We seek, among 11 crystals that contain indium, a crystal with a Young's modulus of 110.2 GPa to within 9.0 GPa. Each candidate is calculated in turn with PBEsol, using the unnamed code.

Earlier calculations provide the volume per atom for every candidate, as collected below.

```
candidate    structure  volume per atom (Å³)
Y2ScInN4            Cm                13.130
Sc3InN4           R-3m                11.496
In6As5P           P3m1                27.729
AlGaInN3            Cm                12.259
In2Au        CdI2 type                22.462
AlGa2In2P5       I-4m2                22.169
GaIn3P4             Pm                23.979
InI          NiAs type                39.456
AlGa2In3As6       P31m                25.396
Ga3In2N5            C2                12.871
MnInAsSe           R3m                26.336
```

Earlier results for crystals that contain indium show that those with a larger volume per atom mostly have a lower Young's modulus. This guides the choice among the candidates.

The search starts with AlGa2In3As6, and the result is 79.9 GPa.

To raise the result, a crystal with a smaller volume per atom is chosen, namely In2Au at 22.462 Å³, and it yields 39.1 GPa.

The result for In2Au departs from the target, against the rule of thumb, which makes clear that the volume per atom is not all that counts. The search proceeds nonetheless. Since the result falls short of the target, we turn to a smaller volume per atom and take Y2ScInN4, with 13.130 Å³, which gives 260.0 GPa.

A linear estimate through the last two points gives a volume per atom of about 19.458 Å³ for the target. The remaining candidate closest to this is AlGa2In2P5, with 22.169 Å³, and the calculation gives 105.2 GPa.

That agrees with 110.2 GPa within the tolerance, so this crystal is the one we were looking for.